The task was to identify which of 15 crystals that contain tin has a bulk modulus of 38.65 GPa within 5.00 GPa. The bulk modulus was computed successively for individual candidates with PBE in GPAW. For each candidate, the mean nearest-neighbour distance is already available from earlier calculations and is given in the table below.

\begin{tabular}{lrr}
\hline
candidate & structure & mean nearest-neighbour distance (Å) \\
\hline
BaCaSn2O6 & Fm-3m & 2.23 \\
CaSnO3 & cubic perovskite & 2.20 \\
SiGeSn2O8 & Immm & 1.89 \\
Si5Sn & I-4m2 & 2.42 \\
MgSnN2 & P3m1 & 2.06 \\
LiScSn & half-Heusler & 2.74 \\
SnPb3Te4 & P4/mmm & 3.24 \\
Sc3SnC & Pm-3m & 2.45 \\
Si7Sn & P-43m & 2.41 \\
Si5Sn3 & P-43m & 2.49 \\
SnO2 & P4\_2/mnm & 2.08 \\
ScSn3N4 & Pm-3m & 2.40 \\
Mg4SnPbO8 & F-43m & 2.05 \\
ZnSnSb2 & I-42d & 2.72 \\
TiGe2SnO6 & P4/mmm & 2.12 \\
\hline
\end{tabular}

Earlier results for crystals that contain tin show that those with a larger mean nearest-neighbour distance mostly have a lower bulk modulus. This trend was used to guide the choice among the candidates. For LiScSn, the first candidate, the calculation yields 52.56 GPa. With the value above the target, the search moved to SnPb3Te4, a crystal with a larger mean nearest-neighbour distance (3.24 Å), which gives 39.39 GPa. With 39.39 GPa, SnPb3Te4 meets the target of 38.65 GPa after two runs.